This entry searches for the strain along [0001] under uniaxial stress at which the mean nearest-neighbour distance of Li9Ge4 (P6_3/mmc) is 2.65 Å, allowing 0.01 Å. PBE calculations in GPAW 26.7.0 supply the values. The setup allows runs at -2.4, -1.2, 0, +1.2 and +2.4 %, with no settings in between or beyond these.

At 0 % the result is 2.60 Å.

So far the result is too low. It is known that stretching a crystal usually moves its atoms apart. That points to +1.2 % as the next setting, and it gives 2.62 Å.

The straight line through the two latest points crosses the target at roughly +3.0 %. At +2.4 %, the nearest setting, the value is 2.64 Å.

That is close enough to the target of 2.65 Å, and the search stops after three runs.